Among 13 films with (110) faces that contain nitrogen, I look for a density of states near the Fermi level of 0.411 states/eV per atom within 0.020 states/eV per atom. Each candidate is calculated in turn with PBEsol in the unnamed plane-wave code. For each candidate, earlier calculations provide the mean nearest-neighbour distance, which I list below.

| candidate | crystal structure | film | mean nearest-neighbour distance (Å) |
|---|---|---|---|
| ZrTi2N2O(110) | I4mm | 4.4 Å | 2.097 |
| ZrHfN2(110) | P4/mmm | 9.1 Å | 2.199 |
| TiN(110) | rock salt | 4.5 Å | 2.042 |
| V3GeN(110) | Cmcm | 5.7 Å | 1.999 |
| TaMoN(110) | P4/nmm | 6.5 Å | 2.121 |
| WMoN2(110) | Pmm2 | 9.1 Å | 2.092 |
| Hf4TiN5(110) | I4/mmm | 4.5 Å | 2.167 |
| TiMoN(110) | I4_1md | 5.9 Å | 1.961 |
| Ta2V3CN4(110) | I4/mmm | 8.4 Å | 2.032 |
| ZrTiN2(110) | P4/mmm | 11.0 Å | 2.147 |
| Zr2CN(110) | P4/mmm | 9.2 Å | 2.222 |
| ZrTi3CrN5(110) | I4mm | 8.6 Å | 2.018 |
| Y4TaN5(110) | I4 | 10.5 Å | 2.205 |

Among films with (110) faces that contain nitrogen, a larger mean nearest-neighbour distance has mostly gone with a lower density of states near the Fermi level in earlier results, and I rely on this to choose among the candidates.

TiMoN(110) is calculated first and gives 0.951 states/eV per atom.

The result exceeds the target. I therefore choose ZrHfN2(110), whose mean nearest-neighbour distance is larger at 2.199 Å, and obtain 0.399 states/eV per atom.

I therefore take this crystal as the one I was looking for, since its result meets the target within the tolerance. In total I made two runs.